Which of these 11 crystals that contain arsenic reaches a minimum direct gap of 2.3 eV, to within 0.1 eV? To find out, we run G0W0@PBE calculations in VASP 6.6.1, one crystal after another. We started from structures that had been relaxed with r2SCAN.

The following table gives the mean atomic mass of each candidate, known before the search starts.

| candidate | structure | mean atomic mass (u) |
|---|---|---|
| AlGa2InAs4 | Cm | 73 |
| Ga3AsN4 | P3m1 | 43 |
| Al3SbAs2 | Cm | 59 |
| B3SbAs2 | Imm2 | 51 |
| Li2ScAsS4 | C2/m | 33 |
| Ga3AlAs4 | P-43m | 67 |
| MgSiAs2O8 | Amm2 | 28 |
| AlInAsP | Pmm2 | 62 |
| Al3InAsP3 | Pmm2 | 45 |
| Al5GaAs2P4 | Cm | 40 |
| Ga2AsP | Pmn2_1 | 61 |

Among crystals that contain arsenic, a higher mean atomic mass has mostly gone with a smaller minimum direct gap in earlier results, and the search uses this to choose candidates.

For Ga3AsN4, the first candidate, we get 0.9 eV.

We need to go up, so we try MgSiAs2O8, whose mean atomic mass of 28 u is lower. The calculation gives 4.9 eV.

Going by a straight line through the last two points, the target should sit at a mean atomic mass of about 38 u. The best match still available is Al5GaAs2P4, with 40 u. Its result is 2.4 eV.

This is the crystal we were looking for, and the search ends here.